At which biaxial strain in the (0001) plane does the mean nearest-neighbour distance of Ge5Sn3 (P3m1) reach 2.555 Å, within 0.001 Å? This is answered here by calculations with PBEsol in GPAW. For reference, the available settings are -1, -0.5, 0, +0.5 and +1 %, and no others.

We begin at +0.5 %, which gives 2.550 Å.

The current value is too low. From physics, stretching a crystal usually moves its atoms apart, so the search steps to +1 %. This gives 2.555 Å.

This lies within the tolerance, so the search ends after two runs.